We want the lattice parameter c of Al2SbP (R3m) to be 20.244 Å, within 0.040 Å. The question is which pressure gives this. Calculations with PBEsol in SIESTA answer it. Calculations are available only at 0, 2, 4, 6 and 8 GPa.

The first setting is 0 GPa. The value there is 20.321 Å.

We have a value that is too high. It is known that pressure usually shortens the lattice parameters. This points to 2 GPa as the next setting. That run gives 20.136 Å.

The search ends without a match. The results for 0 GPa and 2 GPa lie on either side of 20.244 Å. Both miss the tolerance. We report 0 GPa, which comes closest with 20.321 Å. Drawing a straight line between the two results gives about 0.8 GPa for the target.